## Screening of point defects in crystals that contain chlorine for a given defect formation energy

The goal is a crystal with a defect formation energy of 2.70 eV, within 0.20 eV. The candidates are 11 point defects in crystals that contain chlorine. We compute them one after another with rev-vdW-DF2 in VASP.

Earlier calculations give the outward shift of the neighbours of each candidate, as listed below.

```
candidate  crystal structure                                             defect  mean outward shift of neighbours (Å)
Tl4CdCl4O             I4/mmm                       Tl vacancy, cell of 29 atoms                                  0.24
Ru2Br3Cl3               Amm2         Br vacancy (site 2 of 2), cell of 31 atoms                                  0.12
Ag2ReCl6                 R-3                       Re vacancy, cell of 35 atoms                                  0.36
CrCl3                 P3_212         Cl vacancy (site 2 of 3), cell of 23 atoms                                  0.08
BeCl2                   Ibam                       Be vacancy, cell of 29 atoms                                 -0.05
Mg3ICl5                 P31m  Mg-on-Cl antisite (site 1 of 2), cell of 27 atoms                                 -0.40
MgCl2              CdI2 type                       Mg vacancy, cell of 26 atoms                                  0.06
ZrCl3               P6_3/mcm                       Cl vacancy, cell of 23 atoms                                  0.06
BiSCl                   Pnma                       Bi vacancy, cell of 23 atoms                                 -0.51
ReNCl4                    I4                        N vacancy, cell of 23 atoms                                  0.50
ZrWSb2Cl2              P-6m2                 W-on-Sb antisite, cell of 24 atoms                                 -0.17
```

Earlier results for point defects in crystals that contain chlorine show that a larger outward shift of the neighbours mostly goes with a lower defect formation energy. This trend guides the choice of candidates.

We start with the Re vacancy in Ag2ReCl6, which gives 1.67 eV. The value lies below the target, so we move to a smaller outward shift of the neighbours. The Tl vacancy in Tl4CdCl4O has 0.24 Å and gives 1.83 eV. The last two results define a straight line. It meets the target at an outward shift of the neighbours of roughly -0.41 Å. We take the Mg-on-Cl antisite in Mg3ICl5 (-0.40 Å), the nearest candidate left, and obtain 5.46 eV. By a linear estimate, the target corresponds to an outward shift of the neighbours of about 0.09 Å. The Cl vacancy in CrCl3, at 0.08 Å, is the nearest remaining choice. It yields 2.74 eV. This lies within the tolerance, so this crystal is the one looked for.